The aim here is to find the biaxial strain in the (110) plane at which AlBN2 (P-4m2) has a band gap of 3.039 eV, to within 0.005 eV. The runs were done with RPBE+D3 in PySCF 2.15.1. The crystal structures were relaxed beforehand with PBEsol, a different method from the one used for the values here. Calculations are available only at the following settings: -1, 0, +1 and +2 %.

The first run, at 0 %, gives 3.126 eV.

Too high so far, and one point is not enough to choose a direction. The second run, at +2 %, gives 3.136 eV.

The last step went the wrong way, so the next run is at -1 %, on the other side. It gives 3.037 eV.

That meets the target within the tolerance, which ends the search after three runs.

Interpolation between the runs gives about -0.98 % as the setting for exactly 3.039 eV.

All runs mentioned so far are collected in the following table, in the order they were carried out.

```
strain (%)  band gap (eV)
0                   3.126
2                   3.136
-1                  3.037
```